**Selecting from crystals that contain caesium by minimum direct gap**

Of 11 crystals that contain caesium, one was sought with a minimum direct gap of 5.05 eV, within 0.30 eV. The minimum direct gap was calculated candidate by candidate, using HSE06@PBE in GPAW. Before these runs, the structures had been relaxed using PBE.

Listed below is the mean atomic mass of each candidate, known in advance.

| candidate | structure | mean atomic mass (u) |
|---|---|---|
| Cs2BaPbI6 | P4/mmm | 137.18 |
| Cs2GePbI6 | P4/mmm | 130.71 |
| Cs2GeCl6 | Fm-3m | 61.24 |
| CsNbO3 | cubic perovskite | 54.76 |
| CsRbSn2Cl6 | P4/mmm | 66.85 |
| CsRbCl2 | R-3m | 72.32 |
| Cs2GeF6 | Fm-3m | 50.27 |
| Cs2SnF6 | P-3m1 | 55.39 |
| CsLaHf2O6 | P4/mmm | 72.48 |
| CsRbSn2I6 | P4/mmm | 121.72 |
| CsRbSn2Br6 | P4/mmm | 93.52 |

For crystals that contain caesium, earlier results showed mean atomic mass and minimum direct gap moving in opposite directions: where the mean atomic mass was higher, the minimum direct gap was mostly smaller. The candidates were chosen accordingly.

The first crystal calculated was CsRbSn2Br6, with a result of 1.05 eV. Since the value was too low, the next candidate needed a lower mean atomic mass. Cs2GeF6, at 50.27 u, was run and gave 8.30 eV. The last two results, joined by a straight line, placed the target near a mean atomic mass of 69.66 u. The nearest candidate left, CsRbCl2 at 72.32 u, was run next and gave 6.09 eV. Fitting a straight line to the last two results pointed to a mean atomic mass of about 82.70 u. Next was CsLaHf2O6, with 72.48 u, the nearest available. Result: 5.20 eV. Its result lay within the tolerance, so this was the crystal looked for. The search ended after four runs.